Among 10 crystals of space group I4_1/a that contain oxygen, we seek one whose band gap is 5.04 eV within 0.09 eV, calculating candidates one by one with HSE06 in VASP. Geometries come from a separate, earlier relaxation with r2SCAN.

The mean atomic mass of each candidate is already known and listed below.

| candidate | mean atomic mass (u) |
|---|---|
| ZrHfO4 | 55.6 |
| ScVO4 | 26.6 |
| NaIO4 | 35.6 |
| ZrGeO4 | 38.0 |
| YVO4 | 34.0 |
| SrWO4 | 55.9 |
| NbO2 | 41.6 |
| LuVO4 | 48.3 |
| BaWO4 | 64.2 |
| KTcO4 | 33.3 |

Earlier results for crystals of space group I4_1/a that contain oxygen show that those with a higher mean atomic mass mostly have a larger band gap, and this guides the choice of candidates.

The search opens with NaIO4, at 3.85 eV.

The value is too low, which points to a higher mean atomic mass. The next candidate, LuVO4 at 48.3 u, gives 4.18 eV.

A value that is too low calls for a higher mean atomic mass, so ZrHfO4, whose mean atomic mass is 55.6 u, is calculated next, giving 5.96 eV.

The results so far, read with the rule that directed the search, narrow the mean atomic mass of the wanted crystal to the range from 48.3 u to 55.6 u. No candidate not yet computed falls within it, so the search ends here after three runs. The best approach to the target of 5.04 eV was 4.18 eV, obtained for LuVO4.